The task is to find the strain along [1-100] under uniaxial stress at which Sb2Te3 (R-3m) has a mean nearest-neighbour distance of 3.0426 Å, within 0.0004 Å. I use SCAN+rVV10 calculations in VASP for it. The available runs cover -1.6, -0.8, 0, +0.8 and +1.6 %, with nothing in between.

The first run, at 0 %, gives 3.0416 Å. So far the value comes out too low. I choose +0.8 % next because stretching a crystal usually moves its atoms apart, and it gives 3.0425 Å. That is within the tolerance, and the search stops here.